Which shear strain between [010] and [100] brings the mean nearest-neighbour distance of MgSiO3 (Cmcm) to 1.835 Å, give or take 0.001 Å? The calculations below, done with HSE06 in the unnamed plane-wave code, settle it. Runs were only possible at 0, +1.12, +2.25 and +3.38 %, so the answer is limited to those points.

I began at 0 % and got 1.839 Å. With the first run at the end of the range already too high, the search could only move one way. Running +1.12 % gave 1.837 Å. The last two results, joined by a straight line, hit the target at roughly +2.2 %. So next is +2.25 %, giving 1.835 Å. Close enough: the result is within tolerance, and three runs were needed in total.